# Selecting a crystal from crystals that contain gallium by its estimated Vickers hardness

The aim is to find which of 11 crystals that contain gallium has an estimated Vickers hardness of 6.22 GPa, within 0.09 GPa. The estimated Vickers hardness is calculated for one candidate at a time, with MACE-MPA-0+D3(BJ) in MACE 0.3.16. Earlier calculations provide the formation energy of the candidates. The following table summarises them.

| candidate | structure | formation energy (eV/atom) |
|---|---|---|
| GaIn3As2P2 | P-4m2 | −0.211 |
| AlGa2SbAs2 | Imm2 | −0.241 |
| GaIn3Sb2As2 | P-4m2 | −0.120 |
| Al3GaSbAs3 | R3m | −0.302 |
| Ga6SbAs2P3 | Cm | −0.300 |
| GaBSbP | P3m1 | 0.004 |
| Ga5AsP4 | Cm | −0.395 |
| Al2GaSbAsP | P1 | −0.318 |
| AlGaInAs3 | P3m1 | −0.284 |
| Al2Ga5InSb2P6 | Pm | −0.281 |
| Al6GaP7 | Cm | −0.558 |

Within crystals that contain gallium, earlier results show a trend. Those whose formation energy is higher mostly have an estimated Vickers hardness that is lower. This trend guides which candidate is taken next.

Ga6SbAs2P3 is calculated first. The result is 5.88 GPa.

Since the result is too low, Al2GaSbAsP is chosen next for its lower formation energy of −0.318 eV/atom. It yields 5.26 GPa.

The result for Al2GaSbAsP moved away from the target, against the rule of thumb. The formation energy is therefore not all that counts. Being below the target, this calls for a candidate with a lower formation energy. Ga5AsP4, at −0.395 eV/atom, gives 6.27 GPa.

This value is within the tolerance. The search thus ends after three runs with this crystal.